Crystals that contain zirconium: search by band gap

The goal is a band gap of 4.18 eV, within 0.20 eV, among 9 crystals that contain zirconium. We calculate candidates one by one with PBEsol in GPAW. We take the structures from an earlier relaxation with PBE.

The following table gives the mean atomic mass, known in advance, for each candidate.

```
candidate,structure,mean atomic mass (u)
ZrSi2O6,C2,27.0
BaSrZr2O6,Amm2,50.3
ZrGeO4,Cmmm,38.0
MgZrCl3,Cmcm,44.4
ZrSnO4,I4_1/amd,45.7
ZrSiO4,I4_1/a,30.6
Sr2ZrHfO6,C2/m,54.1
ZrZn2,cubic Laves,74.0
ZrHfW2O8,C222,63.8
```

Among crystals that contain zirconium, a higher mean atomic mass mostly goes with a smaller band gap, according to earlier results. This guides which candidate we try.

Our first calculation, for ZrSi2O6, yields 5.09 eV.

We need a lower result, so we take ZrSiO4, with a higher mean atomic mass of 30.6 u. The calculation gives 4.11 eV.

So this crystal is the one we look for, found after two runs.